Which of 13 crystals that contain scandium has a transverse speed of sound of 3.1 km/s, to within 0.1 km/s? The transverse speed of sound is calculated for one candidate after another with PET-MAD-S 1.6 in UPET 0.3.1.

Each candidate comes with a known mean atomic mass, listed here.

| candidate | mean atomic mass (u) |
|---|---|
| ScPd3 (Cu3Au type) | 91.05 |
| YSc4AlIn2N8 (C2/m) | 39.84 |
| Sc3CdC (Pm-3m) | 51.86 |
| ScGaSb2 (R-3m) | 89.55 |
| BaScGeH (P-6m2) | 63.98 |
| ScVH2 (Pmmm) | 24.48 |
| ScRu (CsCl type) | 73.01 |
| Sc6GaInN8 (C2) | 35.40 |
| ScAl2InN4 (Pm) | 33.72 |
| Sc2CN (P4/mmm) | 28.98 |
| ScInN2 (P-4m2) | 46.95 |
| ScGaIn4N6 (Cm) | 54.83 |
| YScN2 (Pmmn) | 40.47 |

For crystals that contain scandium, earlier results indicate that transverse speed of sound mostly falls where mean atomic mass is higher. The search uses this to pick candidates.

The search begins with YScN2, which gives 5.1 km/s.

Since the result is too high, ScRu is chosen next for its higher mean atomic mass of 73.01 u, and it gives 2.7 km/s.

From the last two results, a straight line points to a mean atomic mass of about 67.59 u. Closest to that is BaScGeH, with 63.98 u, which gives 2.6 km/s.

Against the rule of thumb, BaScGeH lands further from the target, which shows that mean atomic mass alone does not decide. The search continues. Since the result is too low, ScGaIn4N6 is chosen next for its lower mean atomic mass of 54.83 u, and it gives 3.1 km/s.

The search is complete after four runs, since this crystal meets the target.